Finding the biaxial strain in its plane that gives GaS (single layer) a chosen band gap

The task is to find the biaxial strain in its plane at which GaS (single layer) has a band gap of 1.863 eV, within 0.050 eV, using LDA in Quantum ESPRESSO 7.5. All structures had first been relaxed, using PBE. The choice is limited to 0, +1.5, +3 and +4.5 %, since runs are possible only there.

The first run, at 0 %, gives 2.205 eV.

At the first setting, which lies at one end of those available, the value is too high. It follows that the next candidate is +3 %. This run gives 1.535 eV.

A straight line through the last two runs reaches the target at about +1.5 %. The nearest available setting, +1.5 %, gives 1.860 eV.

This is within the tolerance, so the search ends after three runs.

The following table gives every run in the sequence in which it was carried out.

\begin{tabular}{lr}
\hline
strain (\%) & band gap (eV) \\
\hline
0 & 2.205 \\
3 & 1.535 \\
1.5 & 1.860 \\
\hline
\end{tabular}